# Which pressure gives CdSnO2 (P4/nmm) the right lattice parameter a

So, for CdSnO2 (P4/nmm): which pressure brings its lattice parameter a to 4.0126 Å, to within 0.0020 Å? We'll work it out with rev-vdW-DF2, using VASP. The runs are limited to 0, 1, 2 and 3 GPa, with nothing in between.

Starting at 0 GPa, we get 4.0532 Å. The value so far is too high, and we know that pressure usually shortens the lattice parameters. That points us to 2 GPa, which gives 4.0245 Å. If you draw a straight line through the last two points, it reaches the target near 2.8 GPa. So we go to 3 GPa, the closest available, and get 4.0122 Å. That's within the tolerance of the target, so we can stop here.